Calculations with PBE in VASP are used to locate the biaxial strain in the (001) plane at which the minimum direct gap of SiO2 (C2/c) reaches 5.620 eV to within 0.005 eV. Runs are limited to -2.25, -1.5, -0.75 and 0 %, and no intermediate settings are available.

A first calculation is made at −2.25 % and gives 5.681 eV. At the extreme setting used first, the value was too high. Settings on one side are therefore the only ones left, and −1.5 % was tried next. It gave 5.652 eV. A straight line through the last two runs reaches the target at about −0.67 %. The nearest available setting is −0.75 %, which gives 5.620 eV. The deviation from the target is now within the tolerance. In all, three runs were made.

For reference, every run discussed so far is summarised below, in the order in which it was made.

| strain (%) | minimum direct gap (eV) |
|---|---|
| −2.25 | 5.681 |
| −1.5 | 5.652 |
| −0.75 | 5.620 |